The question is which of 11 crystals of the CsCl type has a lattice parameter a of 3.10 Å, within 0.04 Å. Candidates were calculated one after another with revPBE+D3(BJ) using VASP.

The candidates are listed below together with their known mean atomic mass.

```
candidate  mean atomic mass (u)
TiAl                       37.4
PbS                       119.6
TlBr                      142.1
HoSe                      122.0
PbSe                      143.1
PbTe                      167.4
InPd                      110.6
WS                        108.0
HgO                       108.3
SnTe                      123.2
SiO                        22.0
```

Among crystals of the CsCl type, a higher mean atomic mass has been found in earlier results to go mostly with a larger lattice parameter a, and the choice of candidates was guided accordingly.

The search was begun with SnTe, for which 3.77 Å was obtained.

Too high a result led to the choice of a crystal with a lower mean atomic mass, namely SiO (22.0 u), which yielded 2.78 Å.

Drawing a straight line through the last two results gives a mean atomic mass of about 54.7 u. Calculation of TiAl, the nearest remaining candidate at 37.4 u, yielded 3.12 Å.

The search was accordingly concluded, this crystal being the one that was looked for.